Sought: the biaxial strain in the (11-20) plane at which Li8HfO6 (R-3) has a mean nearest-neighbour distance of 1.9037 Å, within 0.0020 Å. Calculated with PBEsol in Quantum ESPRESSO 7.5. Calculations can be run at -2.4, -1.2, 0, +1.2 and +2.4 % only.

The first run, at 0 %, gives 1.9245 Å.

The value so far is too high. Since stretching a crystal usually moves its atoms apart, the next run uses −2.4 %, which gives 1.9051 Å.

This meets the target within the tolerance. The search ends after two runs.